Among 13 crystals of the CsCl type, we seek a density of 2.312 g/cm³, allowing a deviation of 0.500 g/cm³. Calculations with PBE in VASP proceed one candidate at a time.

For every candidate the mean atomic mass is already known. The table gives it.

| candidate | mean atomic mass (u) |
|---|---|
| ZrCu | 77.4 |
| WMo | 139.9 |
| TiCo | 53.4 |
| BaZn | 101.4 |
| AlAg | 67.4 |
| AuMo | 146.5 |
| NiPd | 82.6 |
| ZrCo | 75.1 |
| NaBr | 51.4 |
| YMg | 56.6 |
| LiF | 13.0 |
| CoSi | 43.5 |
| KCl | 37.3 |

Earlier calculations on crystals of the CsCl type reveal a trend: the crystals with a higher mean atomic mass mostly show a higher density as well. The search follows this trend.

1. We take CoSi first and obtain a density of 6.694 g/cm³.
2. This result is too high, so we turn to a crystal with a lower mean atomic mass: LiF, whose mean atomic mass is 13.0 u. It gives 2.585 g/cm³.

The crystal therefore satisfies the condition, and the search stops here.